Suppose we want the mean nearest-neighbour distance of Mg3ZnO4 (Imm2) to be 2.015 Å, give or take 0.001 Å. What strain along [100] under uniaxial stress is needed? Calculations with MACE-MPA-0, using MACE, will tell us. Only the following settings are available for the runs: -2, -1, 0, +1 and +2 %.

Starting at 0 %, we obtain 2.012 Å. So far the value is too low. Since stretching a crystal usually moves its atoms apart, the next setting to try is +1 %, which gives 2.015 Å. That falls within the tolerance, and the search is complete.